We look among 8 crystals of space group R3m for one with a band gap of 2.7 eV, within 0.1 eV. The candidates are calculated one after the other with vdW-DF-cx, using VASP. The geometries were not relaxed with the method used here but beforehand with PBEsol. As a guide, the table below shows the mean atomic mass of each candidate, known beforehand.

```
candidate   mean atomic mass (u)
Si4SnC5                    29.11
GaAuTeSe                  118.32
GaAlP2                     39.66
Si2GeC                     35.20
GaAlN2                     31.18
Al3GaSbAs3                 62.15
Si4GeC5                    24.50
Zr2HfTi2N5                 52.67
```

For crystals of space group R3m, previous results indicate that the band gap is mostly smaller where the mean atomic mass is higher. The search makes use of this when choosing the next crystal.

The search begins with GaAuTeSe, for which the calculation gives 0.0 eV. Since the value falls short of the target, the next candidate should have a lower mean atomic mass. This is GaAlN2, at 31.18 u, which yields 2.7 eV. The result fits the target, so this is the crystal in question. In all, two runs were made.